Selecting a crystal by maximum zone-centre phonon frequency without LO shift among crystals of space group Cm

Which of 12 crystals of space group Cm has a maximum zone-centre phonon frequency without LO shift of 406.6 cm⁻¹, within 20.0 cm⁻¹? The maximum zone-centre phonon frequency without LO shift is calculated with MACE-MPA-0 in MACE 0.3.16, one candidate at a time.

Each candidate's bulk modulus, known from earlier calculations, is given in the following table.

| candidate | bulk modulus (GPa) |
|---|---|
| GaIn4Sb4N | 47.28 |
| Al3InS6 | 71.11 |
| Ga5As3P2 | 72.63 |
| AlGa2BSb4 | 56.00 |
| Al3InSe6 | 51.90 |
| VSb3N5 | 61.45 |
| Y3Sc2AlN6 | 173.61 |
| Y2SiSnO7 | 97.93 |
| MgZrS3 | 19.25 |
| NbGa2SbO8 | 153.08 |
| Hf2Ta3CrC6 | 294.83 |
| Zr3W3C5 | 245.54 |

Among crystals of space group Cm, a higher bulk modulus has mostly gone with a higher maximum zone-centre phonon frequency without LO shift in earlier results. The search uses this as a guide.

The first candidate is VSb3N5, with a maximum zone-centre phonon frequency without LO shift of 889.3 cm⁻¹.

Too high. Next comes MgZrS3, whose bulk modulus is lower at 19.25 GPa, and it gives 397.4 cm⁻¹.

The search is complete, since this crystal's result is within the tolerance.